Finding the biaxial strain in the (0001) plane that gives WSeS (R3m) a set volume per atom

For WSeS (R3m), the biaxial strain in the (0001) plane that gives a volume per atom of 18.6 Å³, within 0.1 Å³, is sought with SevenNet-l3i5+D3(BJ) calculations in SevenNet 0.13.0. Only the settings -0.75, 0, +0.75 and +1.5 % are available for runs.

Run one: -0.75 %, with 18.0 Å³.

The current value is too low. As stretching a crystal usually gives it more volume, the search steps to 0 % and obtains 18.2 Å³.

The last two runs, joined by a straight line, point to about +1.50 %. +1.5 % is the closest available and gives 18.6 Å³.

That is close enough to 18.6 Å³, within tolerance, so no further run is made.